# Identifying a crystal with a set minimum direct gap among crystals of three elements

One at a time, 9 crystals of three elements are calculated with PBE0@PBE in GPAW 26.7.0 until one gives a minimum direct gap of 2.05 eV within 0.10 eV. The structures used here come from relaxations with PBE+D3(BJ).

The table below lists the known mean atomic mass of every candidate.

```
candidate	mean atomic mass (u)
GaSBr (Pmmn)	60.6
Al3Ga5Te8 (P3m1)	90.6
YIO (P4/nmm)	77.3
Mo4Se3S5 (Pm)	65.1
W2SeS3 (Cm)	90.5
Al2SeS (P-6m2)	41.2
Sn4Se3S5 (Cm)	72.7
Sn3SeS5 (P3m1)	66.2
AlB5N6 (R32)	13.8
```

Among crystals of three elements, a higher mean atomic mass has mostly gone with a smaller minimum direct gap in earlier results. The choice of candidates follows this trend.

1. For AlB5N6, the first candidate, the calculated minimum direct gap is 5.93 eV.
2. Since the value is too high, YIO is tried next, having a higher mean atomic mass of 77.3 u. It yields 5.49 eV.
3. A higher mean atomic mass is needed, and Al3Ga5Te8 (90.6 u) is calculated next, returning 2.09 eV.

The result matches the target of 2.05 eV, so this crystal is the one sought.